The mean nearest-neighbour distance of Sc3AlGaN5 (Imm2) should come to 2.1632 Å, within 0.0007 Å. Runs with PBE in Quantum ESPRESSO 7.5 search for the biaxial strain in the (010) plane that gives it. Calculations can be done at 0, +0.75, +1.5 and +2.25 % and at no other settings.

At 0 %, the first run gives 2.1453 Å. Because stretching a crystal usually moves its atoms apart, a value that is too low points to +0.75 % as the next setting. It gives 2.1557 Å.

The linear estimate from the last two runs is about +1.29 %, so the next run is at +1.5 %, the nearest setting: 2.1614 Å. The last step went the right way but not far enough, so the next run goes further, to +2.25 %: 2.1632 Å. The target, 2.1632 Å, is reached within tolerance, so the search ends here after four runs.

The table lists every run from this page in the order it was made.

```
strain (%)  mean nearest-neighbour distance (Å)
0                                        2.1453
0.75                                     2.1557
1.5                                      2.1614
2.25                                     2.1632
```